**Pressure needed for the target volume per atom of AlAu2 (I4/mmm)**

Goal: the pressure at which the volume per atom of AlAu2 (I4/mmm) reaches 14.95 Å³, within 0.05 Å³. Calculations with PBEsol in the unnamed code answer this. The available settings are limited to 0, 4, 8, 12 and 16 GPa.

The first result, at 0 GPa, is 16.14 Å³. The value so far is too high. Since pressure lowers the volume per atom, the next run used 4 GPa, which gave 15.75 Å³. A straight line through the last two results meets the target at about 12.2 GPa, so we run at the nearest available setting, 12 GPa, and get 15.12 Å³. By a straight line through the last two points, the target lies near 14.2 GPa. At 16 GPa, the closest available, the result is 14.85 Å³. The target of 14.95 Å³ lies between the results for 12 GPa and 16 GPa, which are neighbouring settings, but neither result is within tolerance. The closest is 16 GPa, with 14.85 Å³. A straight line between the two results reaches the target at about 14.5 GPa.